We next determine the strain along [001] under uniaxial stress that gives Al3As2P (I-4m2) a volume per atom of 22.807 Å³, within 0.020 Å³, through a series of PBE calculations in Quantum ESPRESSO. Runs are available at 0, +1.2, +2.4 and +3.6 % and at no other settings.

The first run, at 0 %, gives 22.618 Å³. The value so far is too low. Since stretching a crystal usually gives it more volume, the next run moved to +2.4 %, which gave 22.819 Å³. With 22.819 Å³ at +2.4 %, the target of 22.807 Å³ is met. The search took two runs. By interpolation between the runs, the setting for exactly 22.807 Å³ is about +2.26 %.